# Finding a crystal with a target band gap among crystals that contain aluminium

To find which of 11 crystals that contain aluminium has a band gap of 1.4 eV, within 0.2 eV, we run HSE06 calculations in VASP on one candidate at a time. All structures had first been relaxed with a separate method, r2SCAN. We already have the mean atomic mass for all of them, as listed below.

\begin{tabular}{lrr}
\hline
candidate & structure & mean atomic mass (u) \\
\hline
AlGa6P4N3 & R3m & 43.66 \\
AlB2AsP2 & I-4m2 & 30.91 \\
Al3GaO6 & R-3 & 24.67 \\
Al4In2P5N & Cm & 42.20 \\
Al4GaP5 & I-4 & 33.25 \\
AlGa6InN8 & Cm & 42.01 \\
TaAl & Cmmm & 103.97 \\
Al2GaIn4B3Sb10 & C2 & 91.65 \\
YScAl2O6 & Imm2 & 28.38 \\
AlWO4 & Cmmm & 45.80 \\
Y2AlIn3N6 & Cm & 52.77 \\
\hline
\end{tabular}

Among crystals that contain aluminium, a higher mean atomic mass mostly goes with a smaller band gap, according to earlier results. This helps us choose. First comes Al2GaIn4B3Sb10: 0.7 eV. The result is below the target, so we move to a lower mean atomic mass. The crystal Y2AlIn3N6, at 52.77 u, gives 1.4 eV. That is close enough to the target of 1.4 eV, so this crystal is the answer.